At which thickness of a film with (100) faces does the electron affinity of GeO2 (rutile) reach 5.94 eV, within 0.02 eV? Calculations with HSE06 in VASP answer this. Before the calculations, each structure was relaxed with PBEsol. Runs are possible only at 4.4, 6.6, 8.9 and 11.1 Å.

A first calculation at 4.4 Å returns 5.64 eV. With the first run at a limit of the range and its value too low, the remaining choices all lie on one side. The run at 8.9 Å yields 5.87 eV. Since the last step fell short, the next run goes further, to 11.1 Å, and gives 5.94 eV. The target of 5.94 eV is met within the tolerance, and the search is complete after three runs.

For reference, every run from the steps above is collected here, in order.

| thickness (Å) | electron affinity (eV) |
|---|---|
| 4.4 | 5.64 |
| 8.9 | 5.87 |
| 11.1 | 5.94 |